Solution: tuning the mean nearest-neighbour distance of CsSnI3 (cubic perovskite) through the share of I replaced by Br

Question: for which share of I replaced by Br is the mean nearest-neighbour distance of CsSnI3 (cubic perovskite) equal to 3.38 Å, within 0.01 Å? I settle it with calculations at the r2SCAN level in GPAW 26.7.0. For the calculations, I am limited to 0, 33.3, 66.7 and 100 %.

A first run at 33.3 % yields 3.27 Å.

Too low. I need a second run to see which way to move, and at 100 % I obtain 3.16 Å.

Wrong direction. I switch to the other side, at 0 %, and find 3.38 Å.

With this I have met the target of 3.38 Å after three runs.

For reference, here are all the runs described above, in the order they were carried out.

```
share replaced (%),mean nearest-neighbour distance (Å)
33.3,3.27
100,3.16
0,3.38
```